The density of TiTaRe2 (Pmmm) is calculated at several values of biaxial strain in the (010) plane with PBEsol in VASP, until it reaches 15.9 g/cm³ to within 0.1 g/cm³. Results can only be obtained for -1, 0, +1 and +2 %.

The first run, at 0 %, gives 16.3 g/cm³. At this stage the result is too high. It is known that stretching a crystal usually lowers its density, so the search moved to +2 %, which gave 15.9 g/cm³. As this is within the tolerance around the target, the search ends.